A wanted surface energy and where to find it among films that contain indium

In this example we search 11 films that contain indium for a surface energy of 1.55 J/m², allowing 0.05 J/m², and we calculate the surface energy of one candidate at a time with r2SCAN in VASP 6.6.1.

The following table summarises the mean nearest-neighbour distance for all candidates, as obtained in earlier calculations.

```
candidate	crystal structure	film	mean nearest-neighbour distance (Å)
Sc3InN4(100)	I4/mmm	6.8 Å	2.2215
InAuO2(10-10)	R-3m	4.8 Å	2.0238
Cr2In(110)	I4/mmm	10.6 Å	2.3856
GaInSb2(11-20)	R3m	4.5 Å	2.6643
Ga2In3As3P2(11-20)	R3m	8.3 Å	2.4741
LaInO(100)	P4/nmm	10.1 Å	2.5164
GaIn2SbAs2(100)	Imm2	8.6 Å	2.5480
InI(100)	Cmcm	4.7 Å	3.2102
AlGaIn4N6(010)	Cm	15.3 Å	1.9872
In2Ni3Sb2(001)	C2/m	5.0 Å	2.5492
InSb(110)	zinc blende	4.7 Å	2.7929
```

Our choice is guided by earlier results for films that contain indium, in which a larger mean nearest-neighbour distance mostly went along with a lower surface energy.

We start with LaInO(100), whose surface energy comes out as 0.63 J/m². As the last result is too low, we pick InAuO2(10-10), whose mean nearest-neighbour distance of 2.0238 Å is smaller, and find 1.55 J/m². Since this is within the tolerance of the target, this crystal is the one we were looking for.